## A search among crystals of space group Amm2 for a chosen mean nearest-neighbour distance

Using PET-OMat-S in UPET, I calculated the mean nearest-neighbour distance for one candidate at a time, to find which of 13 crystals of space group Amm2 reaches 2.096 Å within 0.030 Å.

The known values of mean atomic mass for the candidates are these:

\begin{tabular}{lr}
\hline
candidate & mean atomic mass (u) \\
\hline
AlGa2InAs4 & 73 \\
PdPtSi & 110 \\
In4Sb3P & 107 \\
La2CoPdSi4 & 69 \\
La2CdSn & 127 \\
Al2Sb2AsP3 & 58 \\
TaW2MoN4 & 88 \\
NaZr2FeO6 & 36 \\
Cu4Hg2GeSnS8 & 69 \\
Fe3Pt2Re3 & 140 \\
ZrHf2Cr3N6 & 57 \\
HfTiFe2H2 & 57 \\
Ni2Pd4Si3 & 70 \\
\hline
\end{tabular}

To choose the next candidate, I relied on earlier results for crystals of space group Amm2: those with a higher mean atomic mass mostly show a larger mean nearest-neighbour distance. The search began with Al2Sb2AsP3, which gave 2.461 Å. As the value was too high, I moved to NaZr2FeO6, whose mean atomic mass of 36 u is lower. It gave 2.020 Å. That is too low, so I took a crystal with a higher mean atomic mass next: ZrHf2Cr3N6, with a mean atomic mass of 57 u. It gave 2.104 Å. This crystal is therefore the one sought, found after three runs.